Which of 10 crystals that contain zirconium has a Young's modulus of 332.6 GPa, within 9.0 GPa? Candidates are run in turn with PET-MAD-S 1.6 in UPET 0.3.1. Table of formation energies for all candidates, taken from earlier calculations:

```
candidate,structure,formation energy (eV/atom)
ZrTaGe2,Pmmm,-0.296
Zr4Nb3N7,C2/m,-1.614
ZrW2N3,Cmc2_1,-0.715
ZrHf2N2,P2/m,-1.574
ZrHfTi2N4,Cm,-1.940
ZrHfSiGe,Pmn2_1,-0.844
Zr2HfCN2,I4/mmm,-1.728
Zr3HfN4,P-6m2,-1.965
ZrTi2VSi8,Amm2,-0.490
Zr2Hf2CN2,P2,-1.506
```

The choice of candidates follows a trend seen earlier for crystals that contain zirconium. Where the formation energy is higher, the Young's modulus is mostly lower.

First candidate: ZrTi2VSi8. Calculated Young's modulus: 234.1 GPa. The result is too low. Zr2Hf2CN2, with a lower formation energy (-1.506 eV/atom), follows and gives 330.7 GPa. This is the crystal that was looked for, and the search ends.